### Looking through films that contain selenium for a set value of ionisation energy

Runs with PBEsol in VASP 6.6.1 are made on 14 films that contain selenium, one candidate at a time, to find one with an ionisation energy of 5.10 eV to within 0.05 eV.

For each candidate, the mean nearest-neighbour distance from previous calculations is listed below.

| candidate | crystal structure | film | mean nearest-neighbour distance (Å) |
|---|---|---|---|
| RuSe2(001) | Pa-3 | 11.9 Å | 2.405 |
| MgHgTeSe(11-20) | R3m | 6.7 Å | 2.622 |
| Zn5TeSeS3(100) | Imm2 | 7.9 Å | 2.333 |
| Sn2SeS(11-20) | R-3m | 8.3 Å | 2.671 |
| MgCd2Se3(100) | I-4m2 | 10.7 Å | 2.574 |
| CdPbSeS(11-20) | R3m | 4.1 Å | 2.571 |
| ZnCdSe2(010) | Cm | 10.3 Å | 2.464 |
| ZnCd2Te2Se(11-20) | P3m1 | 8.8 Å | 2.603 |
| CdSe2O5(001) | C2/c | 10.4 Å | 1.775 |
| Pb5TeSe4(11-20) | R-3m | 4.4 Å | 2.838 |
| CdSnTeSe(11-20) | R3m | 4.3 Å | 2.668 |
| Sb4Te5Se(010) | Cm | 4.2 Å | 2.722 |
| NaSbTeSe(11-20) | R3m | 6.3 Å | 2.765 |
| NaLiSb2Se4(010) | Cm | 11.5 Å | 2.619 |

Among films that contain selenium, a larger mean nearest-neighbour distance has mostly gone with a lower ionisation energy in earlier results. The search uses this as a guide.

1. Starting with Sb4Te5Se(010): 4.85 eV.
2. Below target, hence a candidate with a smaller mean nearest-neighbour distance: NaLiSb2Se4(010), with 2.619 Å, giving 4.82 eV.
3. The rule of thumb fails for NaLiSb2Se4(010), whose result is further off than before. So more than mean nearest-neighbour distance is at work here. Carrying on. Since that is too low, ZnCdSe2(010) is run next for its smaller mean nearest-neighbour distance (2.464 Å). It gives 5.72 eV.
4. The last two results, joined by a straight line, point to a mean nearest-neighbour distance of about 2.571 Å. Running CdPbSeS(11-20) (2.571 Å), the nearest remaining, gives 5.13 eV.

This is the crystal we were looking for, so the search stops here.